## Finding the biaxial strain in the (0001) plane that gives YAl3 (P6_3/mmc) a chosen density

The density of YAl3 (P6_3/mmc) is to be brought to 3.830 g/cm³, within 0.008 g/cm³, by a suitable choice of biaxial strain in the (0001) plane. The calculations use PBEsol in VASP. Runs are possible at -3.6, -2.4, -1.2 and 0 %, and not at any setting in between.

Starting at 0 %, the calculation gives 3.676 g/cm³. It is known that stretching a crystal usually lowers its density. As the value obtained so far is too low, the search moves to -2.4 %, and the result there is 3.798 g/cm³.

That step was in the right direction but too small, and the next run is at -3.6 %. It yields 3.831 g/cm³. This is within the tolerance of the target, so the search ends after three runs.

Below, the same runs are summarized in a single table, ordered as they were carried out.

```
strain (%)  density (g/cm³)
0                     3.676
-2.4                  3.798
-3.6                  3.831
```